The target is a formation energy of -1.004 eV/atom with a tolerance of 0.040 eV/atom, among 14 crystals of space group Amm2 that contain nitrogen. Calculations use PBE+D3(BJ) in Quantum ESPRESSO 7.5, one candidate at a time.

The candidates and their known mean atomic masses:

| candidate | mean atomic mass (u) |
|---|---|
| AlGa2B3N6 | 23.57 |
| Al2GaBN4 | 23.82 |
| GaB5Sb2N4 | 35.28 |
| Al3Ga3P2N4 | 34.01 |
| Al3Ga3Sb2N4 | 49.14 |
| Al2InBN4 | 29.45 |
| In2B4P3N3 | 33.99 |
| GaB5P2N4 | 20.15 |
| B6AsN5 | 17.48 |
| GaB5P3N3 | 21.56 |
| AlB5N6 | 13.76 |
| AlB2N3 | 15.10 |
| B6PN5 | 13.82 |
| Al3B3Sb2N4 | 34.41 |

Earlier results for crystals of space group Amm2 that contain nitrogen show that those with a higher mean atomic mass mostly have a higher formation energy. This guides the choice. For Al2InBN4, the first candidate, the calculated formation energy is -0.106 eV/atom. To bring the value down, the next choice has a lower mean atomic mass: AlB5N6, with 13.76 u, giving -1.019 eV/atom. With this result, the crystal fits the target of -1.004 eV/atom, and no further candidates are needed. The search took two runs.